Which of 12 crystals of space group C2/m has a minimum direct gap of 5.08 eV, within 0.20 eV? We calculate the minimum direct gap of one candidate at a time with HSE06@PBE in GPAW 26.7.0. We take the structures as relaxed with PBE and do not relax them again.

We already know the mean atomic mass for all candidates. Here are the values.

\begin{tabular}{lr}
\hline
candidate & mean atomic mass (u) \\
\hline
LiHf2BiO6 & 66.89 \\
ZrSi3O8 & 25.29 \\
SiGeSn2O8 & 38.84 \\
LaNbPb2O6 & 74.22 \\
Mg6ZnCdSe8 & 59.71 \\
Sr2TaGaO6 & 52.19 \\
LiNbO3 & 29.57 \\
ZnSiO3 & 28.29 \\
Mg6ZnSnSe8 & 60.11 \\
NaBiO2 & 65.99 \\
Ge3Sn2Te5 & 109.33 \\
Sb4PClO4 & 61.75 \\
\hline
\end{tabular}

Earlier results for crystals of space group C2/m show that those with a higher mean atomic mass mostly have a smaller minimum direct gap. This trend guides the choice of candidates.

1. ZnSiO3 goes first, with a minimum direct gap of 4.55 eV.
2. Too low. We turn to ZrSi3O8, whose mean atomic mass is lower at 25.29 u, and obtain 5.12 eV.

This crystal fits the target, and the search finishes after two runs.